# Screening crystals of three elements for minimum direct gap

We seek, among 12 crystals of three elements, a crystal whose minimum direct gap is 1.1 eV to within 0.1 eV. Each candidate is calculated in turn using LDA in SIESTA. The crystal structures were relaxed beforehand with rev-vdW-DF2.

The candidates and their known mean atomic masses:

\begin{tabular}{lrr}
\hline
candidate & structure & mean atomic mass (u) \\
\hline
ScB5N6 & Cm & 15.3 \\
AlBN2 & Pmma & 16.5 \\
MgSn3O4 & Cm & 55.6 \\
PdPtS4 & P2\_1/c & 71.6 \\
Ge4Se3S & Pm & 69.9 \\
InAlN2 & Pmma & 42.5 \\
Ge2Bi2Te5 & R3m & 133.5 \\
W2TeSe3 & P3m1 & 122.0 \\
W4Te7Se & Pm & 142.3 \\
ZrSO & P3m1 & 46.4 \\
AlBN2 & P-3m1 & 16.5 \\
W2SeS3 & P3m1 & 90.5 \\
\hline
\end{tabular}

In earlier results for crystals of three elements, crystals with a higher mean atomic mass mostly have a smaller minimum direct gap. This rule, which applies to crystals of three elements, directs the search.

The first candidate is W4Te7Se. Its minimum direct gap comes out as 0.8 eV. The result falls short of the target. We therefore choose W2TeSe3, whose mean atomic mass is lower (122.0 u), and obtain 1.1 eV. This crystal is the one sought, and the search ends.